Sought is a crystal among 15 crystals of space group Cm whose maximum atomic spin moment lies within 0.100 μB of 3.423 μB. Calculations use PBEsol in VASP, one candidate after another. For each candidate, earlier calculations provide the volume per atom:

| candidate | volume per atom (Å³) |
|---|---|
| CdCo4O5 | 11.5 |
| MnZnS2 | 19.5 |
| MgMnTe2 | 31.4 |
| Mn2PCl | 14.5 |
| HfCrCN | 10.2 |
| CdCu4O5 | 11.8 |
| Mn2SiTeO7 | 11.8 |
| MnZnTe2 | 28.6 |
| Mn4AlPd2Bi | 15.1 |
| MnFe2CoB2 | 8.5 |
| MnZnO2 | 12.1 |
| MgCd2Cu2HgO6 | 13.7 |
| MnZnSe2 | 22.9 |
| VCrCN | 8.5 |
| FeCo2Pd3 | 12.8 |

Since earlier results for crystals of space group Cm mostly pair a larger volume per atom with a larger maximum atomic spin moment, this trend directs the search.

For MnFe2CoB2, the first candidate, the calculation gives 1.764 μB.

Below the target: a larger volume per atom is needed, and Mn4AlPd2Bi, at 15.1 Å³, gives 3.442 μB.

Mn4AlPd2Bi meets the target with 3.442 μB, after two runs.